# The lattice parameter a of ZrHf3Se8 (single layer) as a function of share of Hf replaced by Sn, and where it meets the target

The question is at which share of Hf replaced by Sn the lattice parameter a of ZrHf3Se8 (single layer) reaches 7.56 Å, to within 0.01 Å. We answer it by calculation with PBE in GPAW 26.7.0. The calculations are limited to a fixed set of settings, namely 0, 33.3, 66.7 and 100 %, and no values in between are available.

A first run at 100 % yields 7.71 Å. With the first run at one end of the range and its value too high, there is only one direction left to search. 33.3 % comes next and yields 7.62 Å. The step helped but fell short, so we push on to 0 %, which yields 7.56 Å. This is within the tolerance, and the search is complete after three runs.